## The thickness of a film with (110) faces at which BN (zinc blende) reaches a given ionisation energy

The question here is what thickness of a film with (110) faces brings the ionisation energy of BN (zinc blende) to 6.685 eV, within 0.010 eV. Runs with PBEsol in Quantum ESPRESSO 7.5 are used to find it. The data set contains runs for 5.1, 7.6, 10.2 and 12.7 Å, and for no other settings.

A first run is made at 5.1 Å. It gives 6.529 eV. The search started at one end of the available settings. That first value is too low, so the remaining candidates all lie on one side, and 7.6 Å comes next. Its result is 6.630 eV. The result came closer to the target but did not reach it, so the search continues to 10.2 Å. There the result is 6.687 eV. The result is within the tolerance, so the search stops here.